Among 11 elemental crystals, one with a Young's modulus of 12.2 GPa, within 2.0 GPa, was sought by calculating candidates in sequence with GPAW and r2SCAN+D3(BJ).

The table below lists the mean nearest-neighbour distance of each candidate, taken from earlier calculations.

| candidate | mean nearest-neighbour distance (Å) |
|---|---|
| Sr (fcc) | 4.28 |
| Cd (hcp) | 2.96 |
| Te (P3_121) | 2.84 |
| Mg (bcc) | 3.05 |
| Tl (hcp) | 3.38 |
| As (R-3m) | 2.51 |
| Ca (fcc) | 3.91 |
| Na (bcc) | 3.61 |
| Li (fcc) | 3.05 |
| Li (bcc) | 2.97 |
| Se (R-3) | 2.37 |

The choice was guided by earlier results for elemental crystals, in which a larger mean nearest-neighbour distance mostly came with a lower Young's modulus. A first calculation for Na gave 8.1 GPa. As the result was below the target, the next candidate needed a smaller mean nearest-neighbour distance. Tl, with 3.38 Å, gave 14.2 GPa. The calculation for Tl gave 14.2 GPa, which meets the target of 12.2 GPa.